The task is to find, among 10 crystals that contain sulfur, one whose density equals 4.639 g/cm³ to within 0.040 g/cm³. Candidates are calculated one after another with PBE+D3(BJ), using SIESTA. The candidates are listed below together with their mean atomic mass, which is known beforehand.

```
candidate         structure  mean atomic mass (u)
In4Se3S               P-3m1                 91.03
Zn5CdS6                P3m1                 52.64
MgZnCd2S2O2            Amm2                 51.33
Al2GaIn3Se4S2            Cm                 70.68
MgZn3Sn2Se3S3          P31m                 65.91
In4TeSe2S              P3m1                 97.11
K2S            antifluorite                 36.75
Ga8TeSe6S                Cm                 74.45
Cd2TeS                 P3m1                 96.12
InS                   P-6m2                 73.44
```

Among crystals that contain sulfur, previous calculations indicate that a higher mean atomic mass usually goes with a higher density. This trend informs which candidate to examine next. The first candidate is Al2GaIn3Se4S2, whose density comes out as 4.555 g/cm³. Since the value is too low, the next candidate should have a higher mean atomic mass. InS, with 73.44 u, gives 4.626 g/cm³. This crystal fulfils the requirement, and no further candidates need to be examined.